The aim here is to find which of 15 crystals that contain iron has a maximum atomic spin moment of 1.956 μB within 0.100 μB, calculating the maximum atomic spin moment with LDA in VASP 6.6.1 for one candidate at a time. The crystal structures used here had been relaxed beforehand with r2SCAN.

Earlier calculations give the density of states near the Fermi level of every candidate, and these values are collected in the following table.

```
candidate        structure  DOS within 0.2 eV of the Fermi level (states/eV per atom)
TaFeO4                Cmmm                                                        0.5
FeHO2               Pmn2_1                                                        1.0
Ba2Fe2H2Se2O        I4/mmm                                                        0.5
Ba2Fe2Se2Br2O       I4/mmm                                                        0.7
Ba2Fe2Se2Cl2O       I4/mmm                                                        0.6
FeCo3Ge               Cmcm                                                        1.1
Ti2FeCoSb2             R3m                                                        1.1
Ba2Fe2Se2OF2        I4/mmm                                                        0.5
Fe2NiSe4              C2/m                                                        1.0
BaYFe2O5            P4/mmm                                                        0.5
ThFe2          cubic Laves                                                        1.4
MnFeNi3Pd3            Pmmm                                                        0.8
V2Zn5Fe              P-4m2                                                        0.8
Fe2NiPt5            I4/mmm                                                        1.2
ThFe2               I4/mmm                                                        1.3
```

Among crystals that contain iron, a higher density of states near the Fermi level has mostly gone along with a smaller maximum atomic spin moment in earlier results, which served as a guide in this search.

Ba2Fe2Se2Cl2O is taken first, and its maximum atomic spin moment comes to 3.416 μB. Being too high, the result leads to FeHO2, a candidate with a higher density of states near the Fermi level of 1.0 states/eV per atom. Its calculation gives 2.388 μB. From a straight line through the last two results, the target should lie at a density of states near the Fermi level of about 1.2 states/eV per atom. Among the remaining crystals, Fe2NiPt5, at 1.2 states/eV per atom, is closest and gives 3.032 μB. The result for Fe2NiPt5 moved away from the target, against the rule of thumb, so the density of states near the Fermi level is evidently not all that counts. The search goes on. Since the result lies above the target, the next candidate has a higher density of states near the Fermi level. It is ThFe2 (cubic Laves), at 1.4 states/eV per atom, and it gives 1.732 μB. The two most recent results, joined by a straight line, point to a density of states near the Fermi level near 1.4 states/eV per atom, and ThFe2 (I4/mmm), with 1.3 states/eV per atom the closest of those left, gives 1.926 μB. This is the crystal that was sought, and the search ends here.